# Tuning the density of YScN2 (C2) by biaxial strain in the (010) plane

The question is at which biaxial strain in the (010) plane the density of YScN2 (C2) reaches 5.36 g/cm³, within 0.02 g/cm³. Calculations with MACE-MPA-0+D3(BJ) in MACE answer it. Only the settings -2, -1, 0, +1 and +2 % are available for runs.

A first calculation at 0 % yields 5.20 g/cm³. The value so far is too low. It is known that stretching a crystal usually lowers its density. The next setting is chosen on the side this points to. That setting is −2 %. It gives 5.36 g/cm³. The tolerance is met. The search is complete after two runs.